The question is which of 14 films that contain silicon has an ionisation energy of 5.57 eV, within 0.20 eV. The ionisation energy is calculated for one candidate at a time with TPSS in VASP. The structures used here are those obtained earlier by relaxation with PBEsol. The following table lists the candidates together with their band gap, taken from earlier calculations.

```
candidate,crystal structure,film,band gap (eV)
SiO2(0001),P3_221,9.1 Å,3.971
Mg2SiSnN4(100),I-4,11.8 Å,0.213
Si3H(0001),–,"10 Å, H-capped, H at the surface",0.950
Si3F(0001),–,"10 Å, H-capped, F at the surface",0.753
MgSiN2(100),Pna2_1,13.2 Å,2.395
SiGeO4(100),P2_1,4.4 Å,4.325
SiSn(0001),P6_3/mmc,"20.7 Å, H-capped",0.463
SnSiO4(100),Pmn2_1,5.9 Å,1.592
Si3Ge2(110),C2/m,"7.7 Å, H-capped",1.544
TiSiN2O(010),Cc,11.6 Å,1.935
SiGe3(10-10),P6_3mc,"13.7 Å, H-capped",0.689
Si3N4(0001),P6_3/m,7.3 Å,2.061
Si3Cl(0001),–,"10 Å, H-capped, Cl at the surface",0.799
Si3Br(0001),–,"10 Å, H-capped, Br at the surface",0.749
```

In earlier results for films that contain silicon, the band gap and the ionisation energy mostly rise together, a larger band gap corresponding to a higher ionisation energy. This trend directs the search. For SiSn(0001), the first candidate, the calculation gives 4.56 eV. The value lies below the target. Choosing a larger band gap, the next candidate is Si3Ge2(110) at 1.544 eV, giving 4.88 eV. A straight line through the two latest results reaches the target at a band gap near 3.875 eV. With 3.971 eV, SiO2(0001) is the nearest remaining candidate and gives 8.40 eV. A linear estimate from the last two results puts the target near a band gap of 2.020 eV. The closest remaining candidate is Si3N4(0001), with 2.061 eV, which yields 5.77 eV. With this result the search among the crystals is complete, after four runs.